# Screening of crystals that contain copper for a target value of maximum atomic spin moment

Among 9 crystals that contain copper, a crystal with a maximum atomic spin moment of 0.795 μB ± 0.060 μB is sought. Candidates are calculated one after another using VASP at the PBE level. Earlier calculations provide the mean nearest-neighbour distance for every candidate, as shown below.

| candidate | mean nearest-neighbour distance (Å) |
|---|---|
| Zn3CuO4 (Cm) | 1.986 |
| Co2NiCu (P-6m2) | 2.477 |
| Ni2CuPt (P-6m2) | 2.561 |
| Ti3NiCu2S8 (R-3m) | 2.311 |
| CoNi2Cu2 (R3m) | 2.486 |
| Co3NiCu2 (Cm) | 2.448 |
| CoCu2Pt (Cmmm) | 2.590 |
| MgCu2O4 (R3m) | 1.952 |
| Al3Co2Cu3 (P-6m2) | 2.381 |

For crystals that contain copper, earlier results indicate that the maximum atomic spin moment is mostly larger where the mean nearest-neighbour distance is larger. The candidates are chosen on this basis. A first calculation for Zn3CuO4 gave a maximum atomic spin moment of 0.564 μB. Being below the target, the result points to a larger mean nearest-neighbour distance. For Ti3NiCu2S8 (mean nearest-neighbour distance 2.311 Å), the calculation gave 0.784 μB. The target of 0.795 μB is thereby met within the tolerance, and this crystal is identified as the one sought.